This search fixes the share of Cu replaced by Ag for which Mg3Cu5 (C222) reaches a maximum zone-centre vibration frequency of 282.6 cm⁻¹, give or take 2.0 cm⁻¹. Calculations: PET-OMAD-S, UPET. The only settings we can calculate are 40, 60, 80 and 100 %.

The run at 80 % gives 298.1 cm⁻¹. Above target, direction unknown. Second run at 40 %: 322.9 cm⁻¹. We reverse direction and run at 100 %, since the last step goes the wrong way. Result: 281.7 cm⁻¹. This is within the tolerance, so the search stops here.